**Finding the share of Cs replaced by K at which Cs2Se3 (Cmc2_1) reaches a chosen density**

Calculations with PBE in Quantum ESPRESSO are used to find out which share of Cs replaced by K brings the density of Cs2Se3 (Cmc2_1) to 3.899 g/cm³, to within 0.040 g/cm³. It should be kept in mind that runs are possible only at 0, 25, 50, 75 and 100 %.

The value at 100 %, the first setting tried, is 3.310 g/cm³. Since the first result was too low and it came from the setting at the very end of the range, the search had to move in the only direction left. This led to 50 %, which gave 3.778 g/cm³.

This moved in the right direction, but not by enough. A run further on, at 25 %, gives 3.922 g/cm³. This result is close enough to the target of 3.899 g/cm³, and the search stops after three runs. Interpolation between the runs gives about 29.0 % as the setting for exactly 3.899 g/cm³.